The target is a band gap of 0.83 eV for AlIn2P3 (P3m1), within 0.01 eV. I varied the strain along [0001] under uniaxial stress and calculated each setting with WC in FLEUR. The crystal structures had been relaxed beforehand with PBE, a different method from the one used here. Any run would have to use one of -1.6, -0.8, 0, +0.8 and +1.6 %.

I started at 0 %. That gives 0.95 eV. That lies above the target. A second run at +1.6 % was needed to find the direction. It gives 0.83 eV. That result meets the target within the tolerance. No further runs are needed.